To find the crystal among 10 crystals of three elements whose band gap is 1.3 eV, within 0.2 eV, the candidates were calculated one by one with VASP 6.6.1 at the SCAN level. The crystal structures used here had already been relaxed with r2SCAN before these calculations were carried out.

The following table gives the mean atomic mass of each candidate, which was known before the search.

| candidate | structure | mean atomic mass (u) |
|---|---|---|
| WMoC2 | R-3m | 76 |
| Zr2HfO6 | I4/mmm | 51 |
| Al3BN4 | Cm | 18 |
| InAg2Au | P3m1 | 132 |
| Hf4Ta3C7 | C2/m | 96 |
| W3MoO12 | I4mm | 52 |
| HfSi5C6 | P3m1 | 33 |
| WSiC2 | Cm | 59 |
| Sr2LiPt | Cm | 94 |
| TaNO | P2_1/c | 70 |

Earlier results for crystals of three elements show that those with a higher mean atomic mass mostly have a smaller band gap, and this trend was used to guide the choice of candidates.

I started with W3MoO12, and its band gap comes out as 0.6 eV. Because the last result is too low, HfSi5C6 was taken next, as its mean atomic mass of 33 u is lower, and the calculation gives 1.3 eV. HfSi5C6 meets the target with 1.3 eV, so the search ends after two runs.